## Finding the pressure that gives Co3Cu5 (P-6m2) a chosen lattice parameter a

At which pressure does the lattice parameter a of Co3Cu5 (P-6m2) equal 3.95 Å, within 0.01 Å? Calculations with MEAM in LAMMPS settle it. The search is limited to 0, 4, 8 and 12 GPa. Runs cannot be made at any other setting.

A first calculation at 0 GPa gives 4.06 Å. So far the result is too high. Since pressure usually shortens the lattice parameters, the search moves to 8 GPa. That run gives 3.99 Å.

The last two runs define a straight line. It meets the target near 12.6 GPa. The run is made at 12 GPa, the nearest setting, and gives 3.96 Å. This lies within the tolerance. The search took three runs.